Among 15 crystals of space group P-3m1, which one has a density of 10.269 g/cm³ (within 0.200 g/cm³)? We compute candidates singly with SevenNet-l3i5 in SevenNet 0.13.0. We start from the known mean atomic mass of all candidates:

| candidate | mean atomic mass (u) |
|---|---|
| Nb4BPO2 | 55.68 |
| Al3Cu2 | 41.61 |
| Hf3V3Al6C10 | 44.10 |
| CuAu2Ge3 | 112.56 |
| CuAu2Sn3 | 135.60 |
| GdInO3 | 64.01 |
| TiNb2N3 | 45.95 |
| SrCu2As2 | 72.91 |
| BaSr2Zr3O9 | 48.68 |
| Sr2MnSnO6 | 44.49 |
| HfTaC2 | 95.87 |
| Ba2SO | 80.68 |
| CoPd | 82.68 |
| FeCo2Si6 | 38.02 |
| SrCa2N2 | 39.16 |

Earlier results for crystals of space group P-3m1 show that those with a higher mean atomic mass mostly have a higher density. We use this to guide the choice.

1. The search begins with Al3Cu2 and obtains 4.630 g/cm³.
2. The value lies below the target, so the next candidate has a higher mean atomic mass: CuAu2Ge3 at 112.56 u, giving 9.992 g/cm³.
3. We need a higher mean atomic mass and take CuAu2Sn3, with 135.60 u. It returns 10.105 g/cm³.

That matches the target 10.269 g/cm³ within the tolerance, and the search stops at this crystal after three runs.